## Matching a target volume per atom within crystals of three elements

Calculations with PW91 in VASP 6.6.1 are used, one candidate at a time, to find which of 11 crystals of three elements reaches a volume per atom of 14.5 Å³, allowing 0.5 Å³. What is known beforehand is the mean atomic mass of each candidate, as given below.

```json
[
  {"candidate": "CaCoO2 (P4/mmm)", "mean atomic mass (u)": 33},
  {"candidate": "ZnFeO2 (P4/mmm)", "mean atomic mass (u)": 38},
  {"candidate": "GaInAs2 (P3m1)", "mean atomic mass (u)": 84},
  {"candidate": "ZrPdSi2 (Pmc2_1)", "mean atomic mass (u)": 63},
  {"candidate": "GeSn4C3 (P-43m)", "mean atomic mass (u)": 73},
  {"candidate": "SiSn2C (P-4m2)", "mean atomic mass (u)": 69},
  {"candidate": "LaLuO3 (I4/mcm)", "mean atomic mass (u)": 72},
  {"candidate": "MgSnO3 (R-3)", "mean atomic mass (u)": 38},
  {"candidate": "MgGeN2 (R-3m)", "mean atomic mass (u)": 31},
  {"candidate": "In2CdO4 (spinel)", "mean atomic mass (u)": 58},
  {"candidate": "SiGe3O8 (P2/m)", "mean atomic mass (u)": 31}
]
```

The choice is guided by earlier results for crystals of three elements, in which the mean atomic mass and the volume per atom mostly rise together.

1. The crystal MgSnO3 comes first, and its volume per atom turns out to be 11.7 Å³.
2. That is too low, so a crystal with a higher mean atomic mass is chosen next: In2CdO4, whose mean atomic mass is 58 u. It gives 14.5 Å³.

With this the result falls inside the tolerance, which identifies the crystal that was looked for.